### Finding the strain along [001] under uniaxial stress that gives SiGeO4 (I4_1md) a wanted minimum direct gap

At which strain along [001] under uniaxial stress does the minimum direct gap of SiGeO4 (I4_1md) reach 5.211 eV, within 0.030 eV? This is answered with HSE06@PBE calculations in GPAW. The crystal structures were relaxed beforehand with PBEsol, a different method from the one used for these values. Possible runs are restricted to the settings -2, -1, 0, +1 and +2 %.

We start at +2 % and obtain 4.778 eV. First run: extreme setting, value too low. Only the settings on one side remain, so +1 % comes next. Result: 4.895 eV. From the last two results, a straight line meets the target at roughly -1.7 %. The run at -2 %, the closest available, gives 5.265 eV. Since the results at -2 % and +1 % bracket the target, we try 0 %, which lies in between, and get 5.014 eV. With the target between the values at -2 % and 0 %, the next calculation is at -1 %. It gives 5.136 eV. Since -2 % and -1 % are adjacent settings and the target 5.211 eV lies between their results, the search cannot go further. Neither result is within the tolerance. The closer is -2 %, giving 5.265 eV. A linear estimate between the two places the target at roughly -1.6 %.

The runs made so far are gathered in the following table, in order.

| strain (%) | minimum direct gap (eV) |
|---|---|
| 2 | 4.778 |
| 1 | 4.895 |
| -2 | 5.265 |
| 0 | 5.014 |
| -1 | 5.136 |